At which share of In replaced by Ga does the lattice parameter a of InP (zinc blende) reach 5.754 Å, within 0.020 Å? We answer this with LAK calculations in VASP 6.6.1. The calculations can be run at 0, 25, 50, 75 and 100 % and at no other settings.

At 25 %, the calculation gives 5.861 Å. Too high, but one run alone gives no direction. A second run at 50 % gives 5.756 Å. This is within the tolerance, so the search ends.